**Setting the in-plane stress of TiNbV2Si4 (Pmmm): a search over biaxial strain in the (010) plane**

The question is which biaxial strain in the (010) plane brings the in-plane stress of TiNbV2Si4 (Pmmm) to 5.4 GPa, within 0.6 GPa. Calculations with PET-OMat-S in UPET 0.3.1 answer it. The available settings are limited to -2, -1, +1 and +2 %.

First run, at −2 %: −6.8 GPa. The value is too low. Since more stretching needs more tensile stress, the next setting is +1 %, which gives 2.8 GPa. A straight line through the last two runs reaches the target at about +1.8 %. The nearest available setting, +2 %, gives 5.3 GPa. This is within tolerance. The search ends.